Biaxial strain in the (10-10) plane needed for a given in-plane stress in LuYAl2O6 (P-3m1)

At which biaxial strain in the (10-10) plane does the in-plane stress of LuYAl2O6 (P-3m1) reach −2.58 GPa, within 0.60 GPa? Calculations with PBEsol in VASP 6.6.1 answer this. We can run at -2, -1, +1 and +2 %. No other settings are possible.

First run: at +1 %, the value is 2.86 GPa.

So far the result is too high. Since more stretching needs more tensile stress, the next run uses −1 %. The result is −2.97 GPa.

That is within the tolerance. The search ends at −1 %, with −2.97 GPa, after two runs.